## Adjusting the share of Se replaced by S to bring RbBSe3 (P2_1/c) to a target mean nearest-neighbour distance

Search for the share of Se replaced by S that brings the mean nearest-neighbour distance of RbBSe3 (P2_1/c) to 2.224 Å, within 0.004 Å, using r2SCAN calculations in VASP. Possible settings for the runs: 0, 25, 58.3, 83.3 and 100 % only.

First run at 83.3 %: 2.231 Å. That is above the target. With only one point the direction is unclear, so a second run at 58.3 %, giving 2.260 Å. Since the last step went away from the target, the next run is at 100 %, on the other side. It gives 2.213 Å. Result: no setting found. 83.3 % and 100 % bracket the target of 2.224 Å but both miss it by more than the tolerance, and no setting lies between them. Best is 83.3 % (2.231 Å). Linear estimate for the target: about 90 %.